### Adjusting the in-plane stress of Ti5Ir6Mo (Pm) by varying the biaxial strain in the (010) plane

Which biaxial strain in the (010) plane brings the in-plane stress of Ti5Ir6Mo (Pm) to -5.62 GPa, within 0.50 GPa, was established by successive PET-OMAD-S calculations with UPET. Calculations are available only at -1.5, -0.75, +0.75 and +1.5 %, so the search is confined to these settings.

A first run at -0.75 % produces -2.67 GPa. Because more stretching needs more tensile stress, a result that is too high points to the side of the range where -1.5 % lies, and the run at that setting gave -5.61 GPa. This is close enough to the target of -5.62 GPa, and the search ended after two runs.